On the thickness of a film with (11-20) faces required for a chosen band gap in MgS2 (R-3m)

For MgS2 (R-3m), we seek the thickness of a film with (11-20) faces that yields a band gap of 2.08 eV to within 0.03 eV, by means of r2SCAN calculations in the unnamed plane-wave code. The settings considered here are limited to 4, 10, 15.9 and 21.9 Å.

The search begins at 15.9 Å, where the value is 1.40 eV.

This falls short of the target, and a single run does not indicate the direction of change, so a second run is performed at 10 Å, giving 1.41 eV.

Moving further in the same direction, to 4 Å, is required, as the last step did not go far enough. The result is 2.09 eV.

Agreement with 2.08 eV is thus achieved within the tolerance, concluding the search after three runs.